# A search over biaxial strain in the (001) plane for a chosen mean nearest-neighbour distance of Al8Cu3Ir (C222)

The aim was to find the biaxial strain in the (001) plane at which the mean nearest-neighbour distance of Al8Cu3Ir (C222) reached 2.5807 Å, within 0.0010 Å. This was done with MACE-MPA-0 calculations in MACE 0.3.16. Runs were possible at 0, +1, +2 and +3 % and at no intermediate or further settings.

The first value obtained, at 0 %, was 2.5563 Å. The value so far was too low. Since stretching a crystal usually moves its atoms apart, the next run used +1 %, which gave 2.5682 Å. A straight line through the last two runs reached the target at about +2.1 %. The nearest available setting was +2 %, which gave 2.5764 Å. Since the last step had not gone far enough, the search continued in the same direction to +3 %, which gave 2.5803 Å. That value was close enough to 2.5807 Å, and no further runs were made. In total the search took four runs.